Goal: a density of 6.78 g/cm³ for ZnSnO3 (R-3), within 0.01 g/cm³, by choosing the biaxial strain in the (0001) plane. Method: rigid-ion Morse, run in LAMMPS 22 Jul 2025. Runs are available only at 0, +1, +2 and +3 %.

We begin at 0 %. The result is 6.87 g/cm³. At this point the value is too high. A known fact helps here: stretching a crystal usually lowers its density. It points the search toward +2 %. The value for +2 % is 6.69 g/cm³. Draw a straight line through the last two results. It meets the target near +1.0 %. We run the nearest setting, +1 %, and get 6.78 g/cm³. This meets the target within the tolerance. The search took three runs.